The aim is to find the biaxial strain in the (001) plane at which the mean nearest-neighbour distance of Ba2TiSnO6 (Fm-3m) reaches 2.1767 Å, within 0.0005 Å. Calculations with rigid-ion Morse in LAMMPS 22 Jul 2025 are used to answer this. Because the runs were restricted to -0.8, 0, +0.8 and +1.6 %, intermediate settings are not considered here.

For the first run, at 0 %, the value obtained is 2.1746 Å. It is known that stretching a crystal usually moves its atoms apart. With the current value too low, the search therefore continues at +1.6 %, where the result is 2.1764 Å. In total two runs were needed, as this result falls within the tolerance.